The aim is to identify one of 12 crystals that contain zirconium with a density of 5.5 g/cm³, accurate to 0.2 g/cm³, and MACE-MPA-0 calculations in MACE 0.3.16 are carried out candidate by candidate.

For all candidates the mean atomic mass is available in advance, as the following table shows.

```
candidate               mean atomic mass (u)
Ba4Zr2SnPbO12 (I4/mmm)                    62
SrZr2SnO6 (Pmm2)                          48
Zr3NbC2N2 (R-3m)                          52
ZrAlFe4 (Pmma)                            57
Zr2HfTiS8 (C222)                          55
Zr2NbCN2 (Pm)                             53
Zr3Ti2Pb5O15 (R3m)                        66
PbZrO3 (Imma)                             69
ZrHf2NbN4 (Cmmm)                          75
ZrSi3O8 (C2/m)                            25
Zr2Ag (I4/mmm)                            97
ZrHf2Ti2N5 (R-3m)                         61
```

Since earlier results for crystals that contain zirconium show that those with a higher mean atomic mass mostly have a higher density, the mean atomic mass of each candidate offered a guide to where its density would lie.

Calculated first, ZrHf2NbN4 has a density of 10.7 g/cm³. Too high a result leads next to ZrSi3O8, whose mean atomic mass of 25 u is lower, and the calculation gives 4.6 g/cm³. Since the target is undershot, the next candidate is SrZr2SnO6, whose mean atomic mass is higher at 48 u, and it returns 5.4 g/cm³. This crystal is therefore the one that was sought, and the search ended there.